Search for CrCoBr4 (Cmmm): at what pressure is the lattice parameter b equal to 8.537 Å, within 0.020 Å? Each run is a PBEsol calculation in VASP. Runs are available only at 0, 2, 4 and 6 GPa.

The search starts at 6 GPa. The result is 8.199 Å. Current value: too low. It is known that pressure usually shortens the lattice parameters. That points to 4 GPa, which gives 8.292 Å. A straight line through the last two runs reaches the target at about −1.3 GPa. The nearest setting available is 0 GPa. It gives 8.550 Å. That is close enough to 8.537 Å. Search done after three runs.